## Which of the crystals of space group I4mm that contain ruthenium has the wanted formation energy

Goal: a formation energy of −0.4965 eV/atom, to within 0.0900 eV/atom. The candidates are 15 crystals of space group I4mm that contain ruthenium. PBEsol calculations in VASP are run for one at a time. Earlier calculations give the mean nearest-neighbour distance of each candidate. The table lists them.

```
candidate	mean nearest-neighbour distance (Å)
Fe4CoNi5Ru2	2.4904
SrCaRuO4	2.0612
Fe2Co2NiRu	2.4697
CuAgRu	2.6136
BaCaRuO4	2.1203
AlCuPtRu2	2.5460
Al2NiAgRu	2.5352
AlCuRu	2.5353
TiAl2RuW	2.6236
CoPtRuSi6	2.3638
CoRhRu	2.5359
SrZnRuO4	1.9658
ZrRuPb2O6	2.1095
BaSrRuO4	2.1575
CaRuPbO4	2.0696
```

For crystals of space group I4mm that contain ruthenium, earlier results help. When the mean nearest-neighbour distance is larger, the formation energy is mostly higher as well. The choice follows this trend. Candidate one is Fe2Co2NiRu. Its calculated formation energy is 0.0659 eV/atom. That is too high. So a crystal with a smaller mean nearest-neighbour distance comes next: CoPtRuSi6, whose mean nearest-neighbour distance is 2.3638 Å. It gives −0.4867 eV/atom. The result matches −0.4965 eV/atom within the tolerance. The search among the crystals stops here.